The aim is to find the pressure at which the density of HfSnSe3S (P3m1) equals 7.4 g/cm³, within a tolerance of 0.1 g/cm³. The calculations use LDA in GPAW. The set of settings at which calculations were possible is limited to 0, 1.5, 3 and 4.5 GPa.

The starting point is 0 GPa, for which the calculation returns 6.8 g/cm³. At this stage the result is too low. It is known that pressure raises the density, and the search therefore moves to 3 GPa. This setting gives 7.2 g/cm³. On a linear estimate from the last two points, the target should be reached at roughly 4.5 GPa. At 4.5 GPa, the nearest setting available, the calculation gives 7.4 g/cm³. This meets the target: at 4.5 GPa, the value is 7.4 g/cm³.

For reference, the table below lists every run discussed so far, arranged in the order of execution.

```
pressure (GPa)  density (g/cm³)
0                           6.8
3                           7.2
4.5                         7.4
```